Candidates are taken from 13 crystals of space group Cmmm and calculated one by one with VASP at the PBEsol level, until one has a Young's modulus within 10 GPa of 69 GPa. Values of the volume per atom, known from earlier calculations, are:

<table>
<tr><th>candidate</th><th>volume per atom (Å³)</th></tr>
<tr><td>Si2GeSnO8</td><td>9.3</td></tr>
<tr><td>Bi4TeSeO4</td><td>19.1</td></tr>
<tr><td>Al3Ag</td><td>16.3</td></tr>
<tr><td>TiNbGe2</td><td>16.0</td></tr>
<tr><td>SnPb3Se4</td><td>27.9</td></tr>
<tr><td>ZrSiO4</td><td>10.3</td></tr>
<tr><td>VAl</td><td>13.9</td></tr>
<tr><td>Al4RuMo</td><td>14.4</td></tr>
<tr><td>Co2WMo</td><td>12.6</td></tr>
<tr><td>Ti2TaMo3</td><td>15.7</td></tr>
<tr><td>Hf2SiGeO8</td><td>10.5</td></tr>
<tr><td>Sn</td><td>27.9</td></tr>
<tr><td>NbWSi4</td><td>13.9</td></tr>
</table>

For crystals of space group Cmmm, earlier results indicate that the Young's modulus is mostly lower where the volume per atom is larger. Candidates are selected accordingly.

1. Candidate 1: ZrSiO4, result 325 GPa.
2. The result exceeds the target. The next choice, Bi4TeSeO4, has a larger volume per atom of 19.1 Å³ and gives 97 GPa.
3. Above target. A candidate with a larger volume per atom is taken: SnPb3Se4, volume per atom = 27.9 Å³, giving 76 GPa.

This is the crystal being searched for, and the search ends.